# A target volume per atom among crystals that contain oxygen

The question is which of 9 crystals that contain oxygen has a volume per atom of 13.5 Å³. A tolerance of 0.1 Å³ is allowed. Each candidate is calculated one at a time with PBE in VASP 6.6.1.

The table below lists the known mean atomic mass of each candidate.

```
candidate   structure  mean atomic mass (u)
Mg2HfTiO6       Fm-3m                    37
CsLuMn2O6       P-6m2                    51
MgAu2SiO4       P-3m1                    64
CaMgTi4O8        Amm2                    27
Hf2InCuO6      P4/mmm                    63
LaAlBi2O6          R3                    68
GaHgO2           Cmmm                    76
Ba3Ti2SnO9       Amm2                    51
CuO          P4_2/mmc                    40
```

We limit the rule to crystals that contain oxygen. For these, earlier results show that a higher mean atomic mass mostly means a larger volume per atom. The next candidate is chosen accordingly.

First candidate: LaAlBi2O6, with a volume per atom of 14.8 Å³. Too high. The next candidate needs a lower mean atomic mass. We take Hf2InCuO6, at 63 u. The result is 13.4 Å³. This crystal is the one we were looking for. The search ends.